## Biaxial strain in the (0001) plane and the band gap of ZnS (P6_3mc)

For ZnS (P6_3mc), the question was at which biaxial strain in the (0001) plane its band gap would equal 3.952 eV, within 0.005 eV. It was answered with GLLB-SC calculations run in GPAW 26.7.0. The structures used here had first been relaxed with LDA. Only 0, +0.5, +1 and +1.5 % were available as settings for the runs.

The search began at 0 %, which gave 3.962 eV. Starting from an extreme setting gave a value that was too high. With every remaining setting on one side, +0.5 % was tried next, and the result was 3.950 eV. That value was close enough to 3.952 eV, and the search stopped there, having taken two runs. Interpolated between the runs, the setting for exactly 3.952 eV was about +0.417 %.